This entry searches 16 crystals that contain oxygen for a band gap of 2.79 eV within 0.10 eV. Each candidate is calculated in turn with PBEsol in the unnamed plane-wave code.

The table lists the formation energy of every candidate, taken from earlier calculations.

| candidate | formation energy (eV/atom) |
|---|---|
| Sr2FeRuO6 (P4/mmm) | -1.9908 |
| YInCdO4 (R3m) | -2.0265 |
| SiO2 (Pna2_1) | -2.8542 |
| Ba2LaTaO6 (C2/m) | -3.1704 |
| Ba3ZrTi2O9 (Cmm2) | -3.2753 |
| HfSn3O8 (P-42m) | -2.0796 |
| NaTi2BiO6 (R3) | -2.4984 |
| CdCu2SnO4 (P-31m) | -1.0113 |
| WPbO4 (I4_1/a) | -1.9450 |
| V2NiO6 (P-1) | -2.0090 |
| ScZnAlO4 (Imma) | -2.7926 |
| In2O3 (P-3m1) | -1.4926 |
| Hf4O (Pm-3m) | -1.0960 |
| Gd2O3 (R-3c) | -3.4930 |
| K3NaTeSeO8 (P3m1) | -1.4213 |
| LuAgSb4O12 (P-1) | -1.5185 |

Within crystals that contain oxygen, earlier data link a higher formation energy with a smaller band gap in most cases. This guides the choice, and the rule is not applied beyond crystals that contain oxygen.

A first calculation for ScZnAlO4 yields 3.38 eV. Above target, so a higher formation energy is needed. NaTi2BiO6, at -2.4984 eV/atom, gives 2.71 eV. This crystal is the one sought, and the search ends after two runs.